This section looks for a defect formation energy of 5.5 eV, within 0.2 eV, among 9 indium vacancies. We compute the defect formation energy of each candidate separately, with PBE in VASP. Earlier calculations give the outward shift of the neighbours of each candidate. The table lists these values.

| candidate | crystal structure | defect | mean outward shift of neighbours (Å) |
|---|---|---|---|
| InPt6Sb | P4/mmm | In vacancy, cell of 31 atoms | −0.080 |
| Y2InN3 | Immm | In vacancy, cell of 29 atoms | 0.165 |
| InAg6Sn | P4/mmm | In vacancy, cell of 31 atoms | −0.045 |
| ScInN2 | Amm2 | In vacancy (site 3 of 3), cell of 23 atoms | 0.112 |
| InAlN2 | P3m1 | In vacancy (site 1 of 3), cell of 35 atoms | 0.097 |
| In2CdO4 | spinel | In vacancy, cell of 27 atoms | 0.248 |
| Al3In | I4/mmm | In vacancy, cell of 35 atoms | −0.135 |
| InCuAu2 | P4/mmm | In vacancy, +1% biaxial strain in the (001) plane, cell of 31 atoms | −0.102 |
| In | fcc | In vacancy, cell of 26 atoms | −0.053 |

Earlier results for indium vacancies show that those with a larger outward shift of the neighbours mostly have a higher defect formation energy. This guides the choice of candidate.

For the In vacancy in ScInN2, the first candidate, the defect formation energy is 4.1 eV. This is too low. So a crystal with a larger outward shift of the neighbours is next: the In vacancy in Y2InN3, with an outward shift of the neighbours of 0.165 Å. It gives 4.5 eV. The value falls short of the target. A larger outward shift of the neighbours is called for. The In vacancy in In2CdO4 has 0.248 Å and gives 8.3 eV. The search aimed at 5.5 eV. From the results and the guiding rule, the outward shift of the neighbours of the wanted crystal should fall between 0.165 Å and 0.248 Å. No untried candidate lies there. The value for the In vacancy in Y2InN3, 4.5 eV, came closest. The search therefore ended without a result.